I am looking for a crystal among 12 films with (10-10) faces whose surface energy is 1.25 J/m², give or take 0.05 J/m². Each candidate is calculated separately with PBEsol in SIESTA 5.4.2. The table below lists the mean nearest-neighbour distance of each candidate from earlier calculations.

```
candidate       crystal structure    film  mean nearest-neighbour distance (Å)
Pd(10-10)                     hcp   9.4 Å                                2.681
GeSn(10-10)             NiAs type  13.3 Å                                2.832
InN(10-10)               wurtzite   6.2 Å                                2.088
CuSe(10-10)             NiAs type  13.4 Å                                2.547
GaAs(10-10)              wurtzite   6.9 Å                                2.429
NiTe2(10-10)            CdI2 type  10.0 Å                                2.534
Ti2InN3(10-10)              P-3m1   8.0 Å                                1.940
SrLi4P2(10-10)               R-3m   3.7 Å                                2.465
AlP(10-10)               wurtzite  10.1 Å                                2.339
CoPdSn2(10-10)              P-3m1   6.8 Å                                2.540
SiC(10-10)              NiAs type  12.4 Å                                2.008
CrAg2O2(10-10)              P-3m1   5.0 Å                                2.016
```

Earlier results for films with (10-10) faces show that those with a larger mean nearest-neighbour distance mostly have a lower surface energy. This relation guides the choice among the candidates.

The first calculation, for GaAs(10-10), gives a surface energy of 0.60 J/m². That is too low, so the next candidate should have a smaller mean nearest-neighbour distance. I chose InN(10-10), whose mean nearest-neighbour distance is 2.088 Å. It gives 1.27 J/m². This crystal meets the criterion, so I stopped after two runs.